This section identifies which of 10 crystals that contain aluminium reaches a minimum direct gap of 5.001 eV to within 0.200 eV. Each candidate is calculated in turn with HSE06@PBE in GPAW. The calculations start from structures previously relaxed with LDA.

For each candidate, the mean atomic mass is available in advance, as listed below.

```
candidate   structure  mean atomic mass (u)
Al5InSb6         P31m                    82
AlAs         wurtzite                    51
Al3GaO6            R3                    25
ZnAlGaS4          I-4                    41
YAlO3            P3m1                    33
Al3BN4           P3m1                    18
Al2SbAs         P-4m2                    63
Li3AlGa2O6       C2/m                    24
LuYAl2O6        I-42m                    41
Al2CO           P-6m2                    20
```

Among crystals that contain aluminium, a higher mean atomic mass mostly goes with a smaller minimum direct gap, according to earlier results. The search uses this trend. The calculation begins with Li3AlGa2O6 and yields 6.785 eV. Since the result exceeds the target, the next candidate has a higher mean atomic mass. This is ZnAlGaS4 (41 u), which gives 4.053 eV. Linear estimation from the last two results points to a mean atomic mass of about 35 u. We take YAlO3, whose mean atomic mass of 33 u is the closest available, and obtain 5.044 eV. This matches the target of 5.001 eV, so the search ends with this crystal.